### Identification of a crystal with a target minimum direct gap among crystals of three elements

The aim was to find which of 11 crystals of three elements has a minimum direct gap of 3.91 eV to within 0.20 eV. Candidates were calculated one after another with Quantum ESPRESSO at the LDA level. The crystal structures had been relaxed beforehand with PBE. The following table gives the known mean atomic mass for each candidate.

| candidate | structure | mean atomic mass (u) |
|---|---|---|
| SrMgCl4 | R-3m | 42.3 |
| GeSn3O8 | P2/m | 46.4 |
| Ag2BrCl | P3m1 | 82.8 |
| Li2CO3 | C2/c | 12.3 |
| Hf3TiO8 | C2/m | 59.3 |
| LaBO3 | P2_1/m | 39.5 |
| ZrHfO4 | Pban | 55.6 |
| Al2Ga3P5 | I-4m2 | 41.8 |
| GaBO3 | R-3c | 25.7 |
| Hf3Ge3N8 | P-6 | 61.8 |
| Al2Ga3As5 | I-4m2 | 63.8 |

Candidates were selected with the help of earlier results for crystals of three elements, which show that a higher mean atomic mass mostly coincides with a smaller minimum direct gap.

1. The first candidate was Ag2BrCl, for which a minimum direct gap of 0.84 eV was obtained.
2. The value being below the target, the next candidate was GeSn3O8, which has a lower mean atomic mass (46.4 u). It gave 0.50 eV.
3. The value for GeSn3O8 runs against the assumed trend and lies further from the target, which shows that more than the mean atomic mass is involved. Further candidates were considered. Since the value fell short of the target, Li2CO3, with a lower mean atomic mass of 12.3 u, was calculated next, yielding 5.09 eV.
4. Fitting a straight line to the last two results pointed to a mean atomic mass of about 21.1 u. Next was GaBO3, with 25.7 u, the nearest available. Result: 3.71 eV.

This crystal is therefore the one that was sought, and the search was ended.